We look for a bulk modulus of 78 GPa, to within 8 GPa, among 12 crystals of four elements, calculating the candidates one by one with PBEsol in Quantum ESPRESSO. The following table summarises what earlier calculations tell us about the volume per atom of each candidate.

\begin{tabular}{lrr}
\hline
candidate & structure & volume per atom (Å³) \\
\hline
Mg2NiAgSb2 & P-4m2 & 20.2 \\
NaLi2LaBi2 & P-3m1 & 25.2 \\
Zn2CdHgS4 & R3m & 22.0 \\
InBPN & Pmc2\_1 & 13.6 \\
MgGa4CdO8 & F-43m & 11.0 \\
K4Li4Te3S & I4mm & 27.1 \\
BaSrLi2P2 & Imm2 & 23.2 \\
SiGe4SnN8 & R3m & 10.2 \\
Sc2AlGaN4 & R3m & 10.0 \\
AlGa2InO6 & R3 & 10.0 \\
AlCd2CuSe4 & I-4 & 24.5 \\
HfCu2HgS4 & I-42m & 20.6 \\
\hline
\end{tabular}

To choose the next candidate, we rely on a trend seen in earlier results for crystals of four elements: a larger volume per atom mostly comes with a lower bulk modulus.

For the first candidate, AlGa2InO6, the calculation gives 203 GPa. That is too high, so next comes a crystal with a larger volume per atom: HfCu2HgS4, whose volume per atom is 20.6 Å³. It gives 79 GPa. This crystal meets the target of 78 GPa within the tolerance, which ends the search after two runs.